## Which of the point defects in crystals that contain mercury comes closest to a target change in volume per atom

The question is which of 13 point defects in crystals that contain mercury has a change in volume per atom of −0.46 %, within 0.10 %. The change in volume per atom is calculated with r2SCAN in the unnamed code, one candidate at a time.

The table below lists the distance to the site's neighbours of each candidate, as known from earlier calculations.

| candidate | crystal structure | defect | mean distance to neighbours (Å) |
|---|---|---|---|
| Zn4Hg3Te5Se2 | R3m | Al-doped, cell of 42 atoms | 2.6678 |
| HgGeSb2 | R3m | Sn-doped, cell of 28 atoms | 2.7684 |
| Cd5HgSe5S | R3 | Sb-doped, cell of 48 atoms | 2.7997 |
| Ti4HgPbC2 | P-6m2 | Bi-doped, cell of 32 atoms | 3.0993 |
| ZnHgSeS | Pmm2 | I-doped, cell of 32 atoms | 2.9424 |
| MgHgTe2 | I-42d | 25% Ag | 2.7632 |
| CdHg2Te3 | P3m1 | Br-doped, cell of 24 atoms | 3.0794 |
| CaHgGeSe3 | P-6 | Ga-doped, cell of 36 atoms | 2.3061 |
| Zn2HgTe2Se | Cm | Ga-doped, +4.5% biaxial strain in the (10-10) plane, cell of 24 atoms | 2.6126 |
| Zn2CdHgSe2S2 | Pm | Bi-doped, cell of 32 atoms | 2.7742 |
| Zn2CdHgS4 | P3m1 | Ga-doped, cell of 32 atoms | 2.3944 |
| Hg2SeS | P3m1 | Al-doped, cell of 32 atoms | 2.3997 |
| Hg2SiGeP4 | I-4 | C-doped, cell of 40 atoms | 2.0881 |

Going by earlier results for point defects in crystals that contain mercury, those with a larger distance to the site's neighbours mostly have a larger change in volume per atom. This guides which one to try. The first candidate is Ga-doped CaHgGeSe3, and its change in volume per atom comes out as −1.92 %. Too low. Moving to a larger distance to the site's neighbours, the next candidate is Al-doped Zn4Hg3Te5Se2 at 2.6678 Å, giving 1.39 %. A straight line through the last two results puts the target at a distance to the site's neighbours of about 2.4656 Å. Of those left, Al-doped Hg2SeS comes nearest (2.3997 Å), and it gives −0.69 %. That is too low, so a crystal with a larger distance to the site's neighbours comes next: Ga-doped Zn2HgTe2Se, whose distance to the site's neighbours is 2.6126 Å. It gives −0.38 %. This crystal matches −0.46 % within tolerance, which ends the search.